### Screening crystals that contain nickel by net spin moment per atom

Goal: among 8 crystals that contain nickel, find one with a net spin moment per atom of 1.35 μB, within 0.05 μB. Net spin moment per atom is calculated one candidate at a time with LDA in Elk 10.4.9. Before this step, each structure was relaxed with PBEsol. For each candidate, density of states near the Fermi level is already known from earlier calculations:

| candidate | DOS within 0.2 eV of the Fermi level (states/eV per atom) |
|---|---|
| CoNi3 (P6_3/mmc) | 1.5 |
| MnNi (CsCl type) | 0.9 |
| Fe3Ni (Cu3Au type) | 2.1 |
| FeNi (CsCl type) | 2.1 |
| MnNiSb (half-Heusler) | 0.3 |
| VNiSi (half-Heusler) | 1.4 |
| MnNiAuGe (F-43m) | 0.6 |
| MnCoNiGe (F-43m) | 1.0 |

The choice follows a trend seen before in crystals that contain nickel. A higher density of states near the Fermi level there mostly means a smaller net spin moment per atom. The first crystal calculated is Fe3Ni, with a net spin moment per atom of 0.00 μB. This lies below the target. A crystal with a lower density of states near the Fermi level is tried next: MnCoNiGe, at 1.0 states/eV per atom. The result is 1.09 μB. A straight line through the last two results puts the target at a density of states near the Fermi level of about 0.7 states/eV per atom. Closest remaining: MnNiAuGe (0.6 states/eV per atom), giving 0.98 μB. MnNiAuGe moves away from the target despite its density of states near the Fermi level. The rule of thumb is only rough. Result too low. Next candidate MnNiSb, density of states near the Fermi level 0.3 states/eV per atom, lower than before. Result 1.33 μB. Match found after four runs: this is the crystal that was sought.